The target is a density of states near the Fermi level of 0.36 states/eV per atom for ScTiAlBiO6 (R3), to within 0.01 states/eV per atom. Runs with PBEsol in GPAW at different values of the biaxial strain in the (0001) plane are used to locate it. Only the settings -1.6, 0, +0.8 and +1.6 % were available for the runs.

The first run, at 0 %, gives 0.28 states/eV per atom. The first value is too low. A run at +1.6 % is needed to establish the direction, and it gives 0.26 states/eV per atom. That moved away from the target. We therefore go to the other side, to −1.6 %, and obtain 0.36 states/eV per atom. Since this matches the target of 0.36 states/eV per atom within the tolerance, no further runs are needed.